Target for BaLiF3 (cubic perovskite): a band gap of 6.958 eV, within 0.006 eV. I vary the shear strain between [110] and [001] and calculate each setting with MS2 in GPAW. The settings available to me are 0, +1.5, +3 and +4.5 %, and no others.

First run at +4.5 %: 6.886 eV.

My first run was at one end of the range of settings, and its value came out too low. That leaves only settings on one side, so I ran +1.5 % next. It gives 6.961 eV.

That is within the tolerance, so I stop here after two runs.

Interpolating between runs places exactly 6.958 eV near +1.62 %.